Among 11 crystals that contain bromine, we look for a minimum direct gap of 4.533 eV within 0.200 eV. Candidates are run one after another with r2SCAN+D4 in VASP. Geometries were relaxed with PBEsol before the runs reported here. The candidates and their known mean atomic masses are as follows.

```
candidate,mean atomic mass (u)
BaBrF (P4/nmm),79
Li5BrCl4 (R-3m),26
Cu2AgBr3 (I-4m2),79
Cs2IBrO6 (Cm),57
CdBiBrO2 (P2_1/m),87
K5BrCl4 (R-3m),42
NaBr (Cmcm),51
Na5BrCl4 (R-3m),34
InBr (Cmcm),97
CsAuBr3 (I4/mmm),114
KLaBrN (R3m),68
```

Among crystals that contain bromine, a higher mean atomic mass has mostly gone with a smaller minimum direct gap in earlier results, and the search uses this as a guide. A first run on K5BrCl4 yields 5.321 eV. With the result too high, we turn to Cs2IBrO6, which has a higher mean atomic mass (57 u). Result: 3.466 eV. The linear estimate from the last two results is a mean atomic mass of about 48 u. NaBr, with 51 u, is nearest among those left and gives 4.519 eV. That matches the target of 4.533 eV, and the search among crystals stops here.